At which strain along [0001] under uniaxial stress does the density of CoPd (WC type) reach 10.720 g/cm³, within 0.008 g/cm³? We answer this with PBEsol calculations in VASP 6.6.1. The choice is limited to -1.5, -0.75, 0, +0.75 and +1.5 %, the only settings at which runs can be made.

The first run, at 0 %, gives 10.764 g/cm³. Because stretching a crystal usually lowers its density, a value that is too high points to +1.5 %. That run gives 10.685 g/cm³. A straight line through the last two runs reaches the target at about +0.84 %. The nearest available setting is +0.75 %, which gives 10.725 g/cm³. The result is within the tolerance, so no more runs are needed. The search took three runs.